Which of 9 crystals of space group C2/m has a band gap of 1.226 eV, within 0.050 eV? The band gap is calculated for one candidate at a time with LDA in ABINIT. The structures used here are not relaxed with the same method. They were relaxed earlier with PBEsol.

For every candidate, the mean atomic mass is already known. It is listed in the table below.

```
candidate,mean atomic mass (u)
ScGa2Cu3O6,39.3
Na2LiRh3O6,38.1
Y6ScInN8,50.3
Na3ScIn2S6,44.7
NbAs2,80.9
Na3Sc2InS6,38.8
Sc2GaCu3O6,37.2
K2BaSnO4,49.8
BaSrMg4Sb4,80.9
```

For crystals of space group C2/m, earlier results give a useful rule: when the mean atomic mass is higher, the band gap is mostly smaller. The choice below follows this rule.

We start with K2BaSnO4, which gives 1.584 eV. The result is above the target. The next choice is a crystal with a higher mean atomic mass: NbAs2, at 80.9 u. It gives 0.000 eV. The result is below the target. The next choice is a crystal with a lower mean atomic mass: Y6ScInN8, at 50.3 u. It gives 0.435 eV. No crystal was found. To see why the search stops, compare two facts. First, the results so far and the search rule require a mean atomic mass between 49.8 u and 50.3 u. Second, none of the candidates not yet tried lies in that range. The result nearest to the range was 1.584 eV, for K2BaSnO4.